The aim of this part was to find the biaxial strain in the (100) plane at which the density of HfTi3N4 (Cmmm) reached 7.64 g/cm³, within 0.02 g/cm³. To answer this, calculations were run with PBEsol in VASP. Runs were possible only at the settings 0, +1, +2 and +3 %, so the calculations were limited to these values.

I started at +2 %, which gave 7.74 g/cm³. At this point the value was too high. From physics, stretching a crystal usually lowers its density. Following this, +3 % was run next and gave 7.63 g/cm³. This was within the tolerance of the target, so the search ended.